Finding the biaxial strain in the (001) plane that sets the in-plane stress of La3Ni2B2N3 (I4/mmm)

The task is to find the biaxial strain in the (001) plane at which La3Ni2B2N3 (I4/mmm) has an in-plane stress of −3.6 GPa, within 0.7 GPa. Each trial is an LDA calculation in CP2K 2026.2. Runs are available at -2.4, -1.2, +1.2 and +2.4 % only, so the answer must be sought among these settings.

The first run, at +2.4 %, gives 6.3 GPa. It is known that more stretching needs more tensile stress. With the present result too high, that points us towards −1.2 %, and the calculation there gives −3.6 GPa. We are within the tolerance, so the search is complete.